## Which of the crystals of the CsCl type that contain tin has the wanted lattice parameter a?

Here the question is which of 11 crystals of the CsCl type that contain tin reaches a lattice parameter a of 3.3275 Å, within 0.0300 Å. The candidates are calculated with r2SCAN in VASP, one at a time.

We start from the mean atomic mass, which is known for all candidates. It is listed here:

| candidate | mean atomic mass (u) |
|---|---|
| NiSn | 88.70 |
| SnPb | 162.95 |
| CuSn | 91.13 |
| SnSb | 120.23 |
| AuSn | 157.84 |
| PtSn | 156.90 |
| SnTe | 123.16 |
| SiSn | 73.40 |
| AgSn | 113.29 |
| CoSn | 88.82 |
| SnBi | 163.84 |

Since earlier results for crystals of the CsCl type that contain tin show that a higher mean atomic mass mostly goes with a larger lattice parameter a, we can use the mean atomic mass to guide the choice.

Our first choice is NiSn, and its lattice parameter a turns out to be 3.1650 Å.

That is too low, so the next candidate should have a higher mean atomic mass: AgSn, at 113.29 u. It gives 3.5350 Å.

A straight line through the last two results puts the target at a mean atomic mass of about 99.50 u. Of the remaining candidates, CuSn comes nearest, with 91.13 u, and gives 3.3245 Å.

That is close enough to 3.3275 Å, and the search ends with this crystal.